## Searching among crystals of three elements for a given Fermi velocity

Which of 9 crystals of three elements has a Fermi velocity of 3.9 ×10⁵ m/s, to within 0.2 ×10⁵ m/s? To answer this, the Fermi velocity is calculated for one candidate at a time, with PW91 in FLEUR MaX-R8.1. All structures had first been relaxed with PBE, and the calculations were then done on them.

The mean atomic mass is already known for every candidate and is listed in the table below.

| candidate | structure | mean atomic mass (u) |
|---|---|---|
| NiPtGe | I-4m2 | 108.8 |
| Fe2PdPt | I4/mmm | 103.3 |
| Al2RhIr | Heusler | 87.3 |
| NbMoN2 | P-6m2 | 54.2 |
| Zn2CuAu | Heusler | 97.8 |
| TiAlRu2 | Heusler | 69.2 |
| Cr2AsP | P-6m2 | 52.5 |
| GaAuTe2 | R-3m | 130.5 |
| TiFeSb | half-Heusler | 75.2 |

The choice is guided by earlier results for crystals of three elements, in which those with a higher mean atomic mass mostly have a higher Fermi velocity as well.

For the first candidate, GaAuTe2, the Fermi velocity comes out at 8.3 ×10⁵ m/s.

That is too high, so the next candidate is a crystal with a lower mean atomic mass: Zn2CuAu, whose mean atomic mass is 97.8 u. It gives 13.6 ×10⁵ m/s.

The result for Zn2CuAu runs against the expected tendency and moves away from the target. Other things besides mean atomic mass must play a part, so the search continues. Since the value exceeds the target, the next candidate should have a lower mean atomic mass. This is Cr2AsP, at 52.5 u, which yields 3.3 ×10⁵ m/s.

The last two results, taken on a straight line, point to a mean atomic mass of about 55.1 u. We therefore take NbMoN2, whose mean atomic mass of 54.2 u is nearest, and obtain 3.8 ×10⁵ m/s.

That matches the target, 3.9 ×10⁵ m/s, and the search ends here.